At which share of S replaced by Te does the mean nearest-neighbour distance of NbSeS (single layer) come to 2.6090 Å, within 0.0100 Å? This question is addressed by LDA calculations performed with VASP. The search is restricted to the discrete settings 0, 25, 50, 75 and 100 %.

At 75 %, the first run returns 2.5740 Å.

With the result too low and only one point available, the trend cannot be inferred, so we also calculate at 25 %, obtaining 2.5125 Å.

Since the last step led away from the target, the search moves to the other side, at 100 %, where the value is 2.6392 Å.

Neither of the neighbouring settings 75 % and 100 % reproduces 2.6090 Å within the tolerance, although their results lie on either side of it. The closest value, 2.6392 Å, is that of 100 %. A linear estimate between the two places the target at about 88 %.